The aim is to find the strain along [110] under uniaxial stress at which NaBiS2 (I4_1/amd) has a volume per atom of 23.05 Å³, to within 0.01 Å³. Each run uses PBEsol in Quantum ESPRESSO. Calculations are available only at -0.5, 0, +0.5 and +1 %.

Run one is made at 0 % and gives 22.97 Å³. So far the result is too low. It is known that stretching a crystal usually gives it more volume. The search therefore moves to +0.5 %, which gives 23.01 Å³. By a linear estimate from the two most recent runs, the target lies at about +1.00 %. At +1 %, the nearest available setting, the result is 23.05 Å³. With the target at 23.05 Å³, the result falls within the tolerance. The search therefore stops.